Runs at different values of the biaxial strain in its plane were performed with MS2 in GPAW 26.7.0 in order to bring the mean nearest-neighbour distance of CdI2 (single layer) to 2.9923 Å, within 0.0010 Å. Runs can be carried out at -0.8, 0, +0.8 and +1.6 % and at no other settings.

Starting at +1.6 %, the calculation yields 3.0080 Å.

It is known that stretching a crystal usually moves its atoms apart. With the value so far too high, +0.8 % was therefore calculated next, giving 3.0000 Å.

A straight line through the last two results reaches the target at about +0.03 %. The nearest available setting, 0 %, gives 2.9921 Å.

The result therefore agrees with the target of 2.9923 Å within the tolerance, so no further runs were made. In total, three runs were required.